The volume per atom of TaNbV2O10 (Pm) depends on the strain along [010] under uniaxial stress, and MACE-MPA-0 runs in MACE are used to find where it reaches 13.60 Å³, within 0.01 Å³. Runs are available only at the following settings: -2, -1, 0, +1 and +2 %.

The search starts at +1 %, where the result is 13.65 Å³. 0 % is chosen next because the value is too high and stretching a crystal usually gives it more volume. The calculation returns 13.60 Å³. This value is close enough to the target, and the search stops here.